The aim is to find the pressure at which LuNbSiGeO8 (I-4m2) has a mean nearest-neighbour distance of 1.7564 Å, within 0.0010 Å. Method: PBE in the unnamed plane-wave code. The available settings are 0, 2, 4 and 8 GPa, and no others can be run.

The first run, at 4 GPa, gives 1.7657 Å.

The value so far is too high. Since pressure usually brings the atoms closer together, the next setting is 8 GPa. It gives 1.7563 Å.

Close enough to the target. Search finished after two runs.

Interpolation puts the exact value of 1.7564 Å at about 7.96 GPa.